Among 8 films that contain silicon, we search for an ionisation energy of 4.50 eV, with a tolerance of 0.10 eV. The ionisation energy is calculated for one candidate after another, with HSE06@PBE in GPAW. The structures used here come from an earlier relaxation with PBE.

Below is the band gap of each candidate. These numbers are from earlier calculations.

\begin{tabular}{lrrr}
\hline
candidate & crystal structure & film & band gap (eV) \\
\hline
SiSnC2(10-10) & P6\_3mc & 5.8 Å & 1.074 \\
Si2Ge3Sn(010) & Imm2 & 12.3 Å, H-capped & 1.159 \\
SiC(110) & zinc blende & 9.3 Å, H-capped & 2.989 \\
Y2Si2O7(110) & C2/m & 16.3 Å & 5.895 \\
Si3Ge2(100) & C2/m & 5.7 Å, H-capped & 2.301 \\
Si2SO3(100) & – & 8 Å, S at the surface & 1.688 \\
Si4SO7(110) & – & 12 Å, S at the surface & 4.348 \\
SiGeO4(100) & Cmmm & 12.3 Å & 4.451 \\
\hline
\end{tabular}

I used a trend from earlier results for films that contain silicon. In these, a larger band gap mostly comes with a higher ionisation energy.

Our first candidate is Si3Ge2(100), with a calculated ionisation energy of 5.32 eV. This is too high. So we pick a crystal with a smaller band gap: Si2SO3(100), with 1.688 eV. It gives 4.96 eV. Since the result is too high, we look for a smaller band gap. Si2Ge3Sn(010) has 1.159 eV. Its result is 4.51 eV. This result is within the tolerance, so the search is over. This is the crystal we wanted.